Identification of a crystal with a specified mean nearest-neighbour distance among crystals that contain strontium

Among 9 crystals that contain strontium, a crystal is sought whose mean nearest-neighbour distance is 2.269 Å, to within 0.040 Å. For this purpose the mean nearest-neighbour distance is calculated candidate by candidate with PBE using CP2K 2026.2.

The table below lists the known mean atomic mass of each candidate.

| candidate | mean atomic mass (u) |
|---|---|
| SrAlSiH (P3m1) | 35.9 |
| SrCa (P4/mmm) | 63.8 |
| Ba3SrO4 (Pm-3m) | 70.5 |
| Sr2SbCl (P3m1) | 83.1 |
| Sr3ZrTiO7 (I4mm) | 42.8 |
| SrZrPd4Si4 (P4mm) | 71.7 |
| BaSrZr2S6 (P-6m2) | 60.0 |
| BaSrZr2O6 (Pmm2) | 50.3 |
| SrMgFeH6 (F-43m) | 19.3 |

For crystals that contain strontium, a higher mean atomic mass has mostly been found to go with a larger mean nearest-neighbour distance in earlier results, and the choice of the next candidate is guided accordingly.

A value of 4.075 Å results for SrCa, the first candidate. The value is too high. The next candidate is therefore SrAlSiH, whose mean atomic mass is lower, at 35.9 u, and for which 2.126 Å is obtained. A straight line through the last two points meets the target at a mean atomic mass of about 37.9 u. The candidate nearest to this among those left is Sr3ZrTiO7 (42.8 u), which gives 2.158 Å. A crystal with a higher mean atomic mass is needed because the last value is too low. The choice falls on BaSrZr2O6 (mean atomic mass 50.3 u), which gives 2.259 Å. The target of 2.269 Å is met within the tolerance, and the search among the crystals ends here.